# Finding the strain along [100] under uniaxial stress that gives AlIn3As4 (Cm) a target volume per atom

At which strain along [100] under uniaxial stress does the volume per atom of AlIn3As4 (Cm) reach 27.66 Å³, within 0.03 Å³? You answer this with PBE calculations in GPAW. For this task, you pick your runs from -2, -1, 0, +1 and +2 % and from nothing else.

At 0 %, the first calculation yields 27.81 Å³.

The current value is too high. From physics we know that stretching a crystal usually gives it more volume, so −2 % is the sensible next choice. It yields 27.51 Å³.

A straight line through the last two runs reaches the target at about −1.0 %. The nearest available setting is −1 %, which gives 27.65 Å³.

That meets the target within the tolerance. The search ends here, after three runs.

All runs from the steps above appear in the next table, in the order in which they were made.

| strain (%) | volume per atom (Å³) |
|---|---|
| 0 | 27.81 |
| −2 | 27.51 |
| −1 | 27.65 |